For LiBr (rock salt), the share of Li replaced by K giving a Debye temperature of 229.9 K (within 5.0 K) is determined by a series of PBEsol runs in Quantum ESPRESSO. No settings other than 0, 25, 50, 75 and 100 % were considered in the runs.

The search is started at 50 %, which gives 203.6 K. This is too low, and the direction of the required change is not known from one run, so a second run is made at 0 %. It gives 278.8 K.

A linear estimate from the last two runs places the target at about 33 %, so the nearest available setting, 25 %, is used. It gives 230.6 K. This result lies within the tolerance, so no further runs are made.